## Finding the pressure that gives NbWMoSi6 (Imm2) a wanted density

The question is which pressure gives NbWMoSi6 (Imm2) a density of 7.317 g/cm³, to within 0.030 g/cm³, and it is answered by PBE calculations in Quantum ESPRESSO. Calculations are available only at 0, 2, 4 and 8 GPa, so the answer has to be chosen from among these settings.

We begin at 4 GPa and obtain 7.269 g/cm³. As the value we have is too low, we use the fact that pressure raises the density to decide where to go next. This points to 8 GPa, for which the calculation gives 7.402 g/cm³. The target of 7.317 g/cm³ lies between the results for 4 GPa and 8 GPa, which are neighbouring settings, yet neither result is within the tolerance. The closer of the two is 4 GPa, with 7.269 g/cm³, and a straight line between the two results reaches the target at about 5.4 GPa.